This entry records a search among 10 crystals that contain oxygen for one with a density of states near the Fermi level of 0.22 states/eV per atom, within 0.02 states/eV per atom. Candidates are calculated one after another with PBE, using GPAW 26.7.0. The candidates and their volume per atom, taken from earlier calculations, are shown below.

```
candidate,volume per atom (Å³)
NiO (zinc blende),11.260
Sr2HfRuO6 (I4/m),13.193
Sr2MnCoO5 (P4/mmm),12.630
NaInO (P4/mmm),17.434
AlCo2CuO4 (C2/m),10.351
TlAuO2 (R-3m),15.041
Sr2NbSbO6 (P4/mmm),14.576
LaMnTlMoO6 (F-43m),12.775
Ba2ZnOsO6 (Fm-3m),13.642
CuGeO2 (P4/nmm),14.618
```

The choice is guided by earlier results for crystals that contain oxygen: in these, the density of states near the Fermi level is mostly lower where the volume per atom is larger.

1. Ba2ZnOsO6 is tried first and gives 0.47 states/eV per atom.
2. The result exceeds the target, so a crystal with a larger volume per atom is needed. TlAuO2, with 15.041 Å³, gives 0.30 states/eV per atom.
3. As the result is too high, the search moves to a larger volume per atom, choosing NaInO (17.434 Å³). This gives 0.22 states/eV per atom.

This crystal is therefore the one that was looked for, and no further candidates need checking.